## Lattice parameter a of SiC (wurtzite) as a function of share of Si replaced by Nb

Which share of Si replaced by Nb gives SiC (wurtzite) a lattice parameter a of 3.63 Å, to within 0.03 Å? Calculations with MACE-MPA-0 in MACE 0.3.16 are used to find out. Consider only 0, 33.3, 50, 83.3 and 100 %, since runs at any other setting are not possible here.

The first run, at 100 %, gives 3.69 Å. The first value is too high, and it was obtained at an end of the range. Only one direction is left. Setting 50 % gives 3.43 Å.

A linear estimate based on the last two runs gives about 88 %. At 83.3 %, the nearest available setting, the result is 3.62 Å. The tolerance is satisfied, and the search is complete.